Picking a crystal by its band gap from crystals that contain calcium

Using PBE in CP2K, I calculate the band gap of 13 crystals that contain calcium one by one until one comes to 2.0 eV, within 0.2 eV. I took crystal structures that had already been relaxed with r2SCAN.

The following table gives the known mean atomic mass of every candidate.

| candidate | mean atomic mass (u) |
|---|---|
| CaCO3 (Pnma) | 20 |
| CaMg3F8 (Pm-3m) | 22 |
| CaZrIn2O6 (R32) | 46 |
| Ca2ZrTiO6 (P4/mmm) | 32 |
| CaV2O6 (Fm-3m) | 26 |
| CaCdC2O6 (P2_1/c) | 27 |
| SrCaNb2O6 (P4/mmm) | 41 |
| SrCaZn4P4 (C2/m) | 51 |
| CaPt (P2_13) | 118 |
| CaCO3 (R-3c) | 20 |
| BaCaTi2O6 (Pmm2) | 37 |
| Ca2TiSnO6 (P4/mmm) | 34 |
| CaAu5 (F-43m) | 171 |

I choose the candidates using a trend from earlier results: among crystals that contain calcium, the band gap is mostly smaller where the mean atomic mass is higher.

I start with CaCO3 (Pnma). The calculation gives 4.8 eV. The result is above the target. I therefore choose SrCaZn4P4, with a higher mean atomic mass of 51 u, and get 0.9 eV. A straight line through the last two results puts the target at a mean atomic mass of about 42 u. Of the candidates left, SrCaNb2O6 comes nearest (41 u), and it gives 0.0 eV. The rule of thumb fails for SrCaNb2O6, whose result moved away from the target. Clearly mean atomic mass does not decide everything. I continue. I need a higher value, so I go to a crystal with a lower mean atomic mass. For CaMg3F8, with 22 u, I get 6.3 eV. From a linear estimate through the last two results, I expect the target near a mean atomic mass of 35 u. The closest remaining candidate is Ca2TiSnO6, at 34 u. It yields 1.8 eV. With this result I have found the crystal I was looking for.